This search looked for the biaxial strain in the (0001) plane at which MgZnO2 (R-3m) had a band gap of 2.15 eV, within 0.01 eV. All runs used PBE in VASP. Calculations were possible only at -2, -1, 0, +1 and +2 %, so the search was restricted to these settings.

Starting at 0 %, the calculation returned 2.06 eV. This came out too low, but one run alone did not show the direction, so a second run followed at −2 %, giving 2.15 eV. With this result inside the tolerance, the search was complete after two runs.